## Adjustment of pressure to set the mean nearest-neighbour distance of Co3IrMo4 (Pmm2)

The pressure at which Co3IrMo4 (Pmm2) has a mean nearest-neighbour distance of 2.591 Å (tolerance 0.001 Å) is determined from a series of r2SCAN calculations with VASP. Calculations are available only at 0, 2, 4 and 6 GPa.

The search begins at 0 GPa with a result of 2.609 Å. It is known that pressure usually brings the atoms closer together. As the value so far is too high, the search continued with 4 GPa. The result was 2.597 Å. By a linear estimate from the two latest runs, the target lies at about 6.0 GPa. The run is made at 6 GPa, the nearest possible setting, and gives 2.591 Å. This meets the target within the tolerance. No further runs were made.